Screening crystals of space group Cmcm for a given band gap

We search 13 crystals of space group Cmcm for a band gap of 4.75 eV, within 0.20 eV, calculating one candidate at a time with r2SCAN in VASP 6.6.1. The candidates and their formation energies, as found in earlier calculations, are these:

```
candidate  formation energy (eV/atom)
BaPdS2O                         −1.21
KAuS                            −0.89
YSc2N3                          −2.09
Y2HfO5                          −3.91
MgBi2                           −0.02
SrMgO2                          −2.91
MnSO4                           −1.78
Al2Ga                            0.06
Ta2NbC3                         −0.72
CsNaCl2                         −2.15
ZrPb2                           −0.15
La3TaO7                         −3.71
SrNiS2O                         −1.30
```

The choice of candidate follows a pattern seen earlier for crystals of space group Cmcm. Where the formation energy is higher, the band gap is mostly smaller.

Starting with BaPdS2O, we obtain a band gap of 0.00 eV.

To raise the result, we choose Y2HfO5, whose formation energy of −3.91 eV/atom is lower. The calculation gives 4.74 eV.

That settles the search: this crystal is the one wanted.